Among 13 crystals of four elements, we seek one whose elastic constant C12 is 34.92 GPa, to within 5.00 GPa. Runs in UPET 0.3.1 with PET-MAD-S 1.6 give the elastic constant C12 candidate by candidate.

The table lists the mean nearest-neighbour distance of every candidate, taken from earlier calculations.

```
candidate    structure  mean nearest-neighbour distance (Å)
BaHfBiP            R3m                               2.9030
TaNbCN          P4/mmm                               2.2222
Hf2SeSCl4       P4/mmm                               2.4844
Rb2NaBiF6       P4/mmm                               2.3586
YAl2InN4           I-4                               1.9853
InBSbP             R3m                               2.1881
Cs2Rb2PI          R-3m                               3.5360
Zr2Ge2PBr         P4mm                               2.7391
AlGaInN3          I4mm                               1.9978
Al3Ga4InAs8       P3m1                               2.4658
GaIn2BiP2         P3m1                               2.5180
SrAgSeBr        P4/nmm                               2.9292
AlGaIn2Sb4        P3m1                               2.7232
```

For crystals of four elements, earlier results link a larger mean nearest-neighbour distance to a lower elastic constant C12 in most cases. The search uses this to pick candidates.

We start with AlGaInN3. Its elastic constant C12 comes out as 45.92 GPa. The value is too high. Next comes InBSbP, with a larger mean nearest-neighbour distance of 2.1881 Å, and it gives 41.83 GPa. By a straight line through the last two results, the target lies near a mean nearest-neighbour distance of 2.5096 Å. Closest among those left is GaIn2BiP2 with 2.5180 Å, and it gives 37.36 GPa. This crystal meets the target of 34.92 GPa. The search ends after three runs.